### How to find the shear strain between [110] and [001] that gives BaNbO3 (cubic perovskite) a wanted mean nearest-neighbour distance

We want to find the shear strain between [110] and [001] at which BaNbO3 (cubic perovskite) has a mean nearest-neighbour distance of 2.1999 Å, allowing 0.0004 Å either way. Each run is a calculation with PBEsol in Quantum ESPRESSO. Runs are available at 0, +1.5, +3 and +4.5 % and at no other settings.

Starting at 0 %, the calculation returns 2.2086 Å. The value from the first run, made at the end of the range, is too high. The remaining settings all lie on one side, so +3 % comes next. It yields 2.2026 Å. The straight line through our last two points crosses the target near +4.3 %. Running at +4.5 %, the closest setting, gives 2.1997 Å. That is within the tolerance, and no further runs are needed.